### Searching among crystals of space group P4/m for a crystal with a target mean nearest-neighbour distance

Out of 11 crystals of space group P4/m we seek one whose mean nearest-neighbour distance is 2.204 Å to within 0.020 Å, computing the mean nearest-neighbour distance for one candidate at a time with PBEsol in VASP.

The table gives the known mean atomic mass of all candidates.

```
candidate,mean atomic mass (u)
In5Ni4Cu,87
Ni8WMo,75
Co4PdPt5,132
Sr4Zr3HfO12,50
HfGe2SnO6,54
Ga3W2,115
Sr2ZrPbO6,57
Li2NbSbO6,32
Hf5NbB4,103
Sc8AlInN10,32
Cs2SnPbI6,135
```

For crystals of space group P4/m, earlier results suggest that the mean atomic mass and the mean nearest-neighbour distance mostly rise together. Candidates with a higher mean atomic mass are therefore expected to have a larger mean nearest-neighbour distance. Candidate 1 is Sc8AlInN10, giving 2.175 Å. The value is too low, so the search turns to a higher mean atomic mass: Sr4Zr3HfO12, at 50 u, gives 2.179 Å. The value is too low. We move to a higher mean atomic mass and take HfGe2SnO6 (54 u), which gives 2.121 Å. The rule of thumb fails for HfGe2SnO6, whose result moved away from the target. The mean atomic mass is not all that counts, and further candidates are tried. Because the last result falls short of the target, Sr2ZrPbO6 is taken next for its higher mean atomic mass of 57 u. Its result is 2.194 Å. This crystal is the one that was looked for, so the search ends here.